Among 8 crystals that contain sulfur, one with a band gap of 1.258 eV, within 0.070 eV, is sought. Calculations use evGW0@PBEsol in VASP 6.6.1, for one candidate at a time. The crystal structures had been relaxed with HSE06+D3 before these calculations.

The known mean atomic mass of the candidates is as follows.

```
candidate         mean atomic mass (u)
In8Se7S (R3m)                     94.0
Ga8Se5S3 (P3m1)                   65.6
HfS2 (CdI2 type)                  80.9
H2C4SN (P2_1/c)                   12.0
InS (R-3m)                        73.4
H5C9SClO (P-1)                    11.6
SbS2 (C2/m)                       62.0
In8Se5S3 (Cm)                     88.1
```

Earlier work on crystals that contain sulfur shows a trend. A higher mean atomic mass mostly comes with a smaller band gap. The next candidate is chosen with this in mind.

We start with H2C4SN. The calculated band gap is 5.191 eV. The value exceeds the target. A higher mean atomic mass is called for. In8Se7S has 94.0 u and gives 1.194 eV. This is the crystal that was sought.